Goal: find one of 12 crystals that contain germanium with a band gap of 6.39 eV, within 0.20 eV. Candidates are calculated one by one with HSEsol in the unnamed code. The crystal structures were relaxed with r2SCAN before these calculations.

Known mean atomic mass of each candidate:

| candidate | mean atomic mass (u) |
|---|---|
| Si7GeSn2 (Cm) | 50.66 |
| Al2GeO4F2 (Pnma) | 25.40 |
| TaWSi2Ge2 (Amm2) | 94.37 |
| SiGe (Cm) | 50.36 |
| Zr2GeO6 (P-3m1) | 39.01 |
| GaRu3Ge2 (P6/mmm) | 86.37 |
| Si6GeSn (P-42m) | 44.98 |
| GaRu3Ge2 (P-6m2) | 86.37 |
| Si3Ge2 (R-3m) | 45.90 |
| SiGe2Sn (Pm) | 73.01 |
| VWSi2Ge2 (Amm2) | 72.70 |
| GeO2 (Pbcn) | 34.88 |

In earlier results for crystals that contain germanium, the mean atomic mass and the band gap mostly move in opposite directions. A higher mean atomic mass points to a smaller band gap. This guides the search. First candidate: SiGe2Sn. Result: 0.26 eV. Too low. We pick a candidate with a lower mean atomic mass, Al2GeO4F2 (25.40 u). The result is 6.38 eV. This is the crystal the search looked for.